We look for a crystal among 11 crystals that contain selenium whose mean nearest-neighbour distance is 2.6100 Å, to within 0.0200 Å. Each candidate is calculated in turn with vdW-DF-cx, using VASP 6.6.1.

The mean atomic mass of each candidate is already known and is listed in the following table.

```json
[
  {"candidate": "Mo2SeS3", "structure": "P3m1", "mean atomic mass (u)": 61},
  {"candidate": "TiSeS", "structure": "P3m1", "mean atomic mass (u)": 53},
  {"candidate": "WSeS", "structure": "P-6m2", "mean atomic mass (u)": 98},
  {"candidate": "NbAg3Se4", "structure": "P-43m", "mean atomic mass (u)": 92},
  {"candidate": "Na4Se5S", "structure": "Cm", "mean atomic mass (u)": 52},
  {"candidate": "ZrSeS", "structure": "P3m1", "mean atomic mass (u)": 67},
  {"candidate": "HfTaSe4", "structure": "P-6m2", "mean atomic mass (u)": 113},
  {"candidate": "TiGeSeO2", "structure": "Pmm2", "mean atomic mass (u)": 46},
  {"candidate": "TaMoSe4", "structure": "P-6m2", "mean atomic mass (u)": 99},
  {"candidate": "SnPbSeS", "structure": "R3m", "mean atomic mass (u)": 109},
  {"candidate": "TiSnSeO2", "structure": "Pmm2", "mean atomic mass (u)": 56}
]
```

The choice of candidates is guided by earlier results for crystals that contain selenium, in which a higher mean atomic mass mostly came with a larger mean nearest-neighbour distance.

Starting with SnPbSeS, we obtain a mean nearest-neighbour distance of 2.9349 Å.

That is above the target, so we choose ZrSeS, whose mean atomic mass of 67 u is lower. It gives 2.5993 Å.

This is the crystal that was looked for, so the search ends here.